The electron affinity of films with (110) faces and the search for a target value

This part of the report searches 15 films with (110) faces for one with an electron affinity of 2.72 eV, within 0.10 eV, and the electron affinity of each candidate is calculated in turn with r2SCAN in VASP 6.6.1.

The following table summarises the band gap of each candidate as known from earlier calculations.

| candidate | crystal structure | film | band gap (eV) |
|---|---|---|---|
| GeSnSe2(110) | Cmc2_1 | 12.5 Å | 1.29 |
| SiGe(110) | zinc blende | 11.8 Å, H-capped | 1.22 |
| HfO2(110) | I4_1/amd | 5.6 Å | 4.46 |
| CuInS2(110) | I-42d | 3.9 Å | 1.76 |
| Cs2PtBr6(110) | Fm-3m | 11.3 Å | 1.56 |
| PbTe(110) | rock salt | 13.7 Å | 1.10 |
| K2SiF6(110) | Fm-3m | 11.4 Å | 7.99 |
| BiVO4(110) | I4_1/amd | 7.7 Å | 2.42 |
| SnSeS(110) | Imma | 10.6 Å | 0.85 |
| TiRuTe(110) | half-Heusler | 8.6 Å | 0.40 |
| CdGeAs2(110) | I-42d | 6.4 Å | 0.68 |
| Li2Se(110) | antifluorite | 12.8 Å | 3.71 |
| Cs2YAgF6(110) | Fm-3m | 6.6 Å | 3.58 |
| ZnO(110) | rock salt | 9.0 Å | 0.45 |
| Si2N2O(110) | Cmc2_1 | 9.4 Å | 4.22 |

Since earlier results for films with (110) faces show that a larger band gap generally comes with a smaller electron affinity, this was used as a guide in the search.

The first candidate is TiRuTe(110), whose electron affinity comes out as 3.70 eV.

This is too high, so the next candidate should have a larger band gap: CuInS2(110), with a band gap of 1.76 eV, which gives 3.81 eV.

Against the rule of thumb, CuInS2(110) moved the result further from the target, which shows that the band gap alone does not decide the outcome, and the search goes on. Since the result is too high, I chose a crystal with a larger band gap next, namely Cs2YAgF6(110) (3.58 eV), and it gives 2.78 eV.

As this falls within the allowed deviation from 2.72 eV, this crystal is the one that was sought, and the search stopped here.